## Finding the pressure that gives ScAl3 (Cu3Au type) the density we want

So, for ScAl3 (Cu3Au type): which pressure brings its density to 3.56 g/cm³, to within 0.03 g/cm³? We'll work it out with LAK, using VASP. Keep in mind that the choices are 0, 5, 10, 15 and 20 GPa. We can't do a run at any other setting.

At 15 GPa, the result is 3.43 g/cm³. So far the result is too low. The physics helps here: pressure raises the density. Following that, we pick 20 GPa, which comes out at 3.54 g/cm³. So we're within the tolerance, and that ends the search.